The task is to find the biaxial strain in the (0001) plane that gives TaWS4 (P-6m2) a mean nearest-neighbour distance of 2.444 Å within 0.001 Å. Each run is a PBE+D3(BJ) calculation in VASP 6.6.1. Only -0.5, 0, +0.5 and +1 % are available as settings for the runs.

The first run, at 0 %, gives 2.436 Å. So far the value is too low. The next setting follows from the fact that stretching a crystal usually moves its atoms apart, which points to +0.5 %. Its result is 2.440 Å. A straight line through the last two runs reaches the target at about +1.00 %. The nearest available setting is +1 %, which gives 2.443 Å. That is within the tolerance, so the search stops here.

The table below lists every run from the steps above in chronological order.

<table>
<tr><th>strain (%)</th><th>mean nearest-neighbour distance (Å)</th></tr>
<tr><td>0</td><td>2.436</td></tr>
<tr><td>0.5</td><td>2.440</td></tr>
<tr><td>1</td><td>2.443</td></tr>
</table>